Sheets that contain sulfur screened for a given electron affinity

It is to be determined which of 11 sheets that contain sulfur reaches an electron affinity of 4.336 eV, with a tolerance of 0.070 eV. The calculations are run one candidate at a time in SIESTA, with PBE+D3(BJ). The band gap of each candidate, known from earlier calculations, is listed in the table below.

| candidate | form | band gap (eV) |
|---|---|---|
| GaSBr | 2 layers | 1.45 |
| ZnCdP2S6 | 2 layers | 2.17 |
| Al2SeS | single layer | 2.06 |
| GaInSeS | single layer | 1.49 |
| Ga4Te2SeS | single layer | 1.53 |
| Sb4Te4SeS | single layer | 0.76 |
| SnS2 | 4 layers | 1.19 |
| Bi2Te2S | 2 layers | 0.62 |
| Ga2SeS | single layer | 2.29 |
| GaS | single layer | 2.50 |
| BiSbS3 | single layer | 0.83 |

Among sheets that contain sulfur, a larger band gap has mostly been found together with a smaller electron affinity in earlier results. The choice of the next candidate was guided by this. SnS2 is calculated first, and its electron affinity comes out as 5.342 eV. Since the value is too high, a larger band gap is looked for. ZnCdP2S6 (2.17 eV) is chosen and gives 3.961 eV. The linear estimate from the last two results is a band gap of about 1.90 eV. The remaining candidate nearest to that is Al2SeS, at 2.06 eV, and it gave 3.875 eV. The result for Al2SeS moved away from the target, against the rule of thumb, so the band gap is not all that counts. The search is continued. Since the value is too low, a smaller band gap is looked for. GaInSeS (1.49 eV) is chosen and gives 4.363 eV. This crystal is therefore the one that was sought, and the search ends after four runs.